Target mean nearest-neighbour distance of Ag2CO3 (P2_1/m): scan over biaxial strain in the (100) plane

The task was to find the biaxial strain in the (100) plane at which the mean nearest-neighbour distance of Ag2CO3 (P2_1/m) reached 1.595 Å, within 0.001 Å. This was answered with calculations using PET-OMAD-S+D3(BJ) in UPET. Runs could be carried out only at 0, +1.5, +3 and +4.5 %.

We started at 0 %, which gave 1.588 Å. The result was too low, and it is known that stretching a crystal usually moves its atoms apart. The search therefore moved to +1.5 %, which gave 1.593 Å.

The change was in the right direction but too small, so we went on to +4.5 % and obtained 1.599 Å. Drawing a straight line through the last two results gave about +2.5 % for the target. The run at +3 %, the nearest possible setting, gave 1.595 Å. That result was close enough to 1.595 Å, so the search stopped after four runs.